Finding the biaxial strain in the (0001) plane that gives Ga2TeSe (P6_3mc) the wanted volume per atom

This entry searches for the biaxial strain in the (0001) plane at which the volume per atom of Ga2TeSe (P6_3mc) is 27.9 Å³, allowing 0.1 Å³. PET-OMat-S+D3(BJ) calculations in UPET supply the values. The setup allows runs at -1.6, -0.8, 0, +0.8 and +1.6 %, with no settings in between or beyond these.

At 0 % the result is 27.2 Å³. The value so far is too low. Since stretching a crystal usually gives it more volume, the next run moves to +0.8 %, which gives 27.5 Å³. Linearly, the last two runs point to about +1.87 %. The run at +1.6 %, as close as the settings allow, gives 27.8 Å³. With this result inside the tolerance, the search is complete after three runs.